I looked for the thickness of a film with (110) faces at which the minimum direct gap of MgO (rock salt) hits 5.856 eV (tolerance 0.009 eV), using GLLB-SC in GPAW. All structures had been relaxed with PBE before these runs. Runs are only available at 4.5, 10.5, 16.5 and 22.5 Å.

First run at 4.5 Å, result 4.700 eV.
The value from the first run, at the edge of the available settings, is too low. That leaves one direction only, and 16.5 Å gives 5.854 eV.
This is within the tolerance, and the search is done.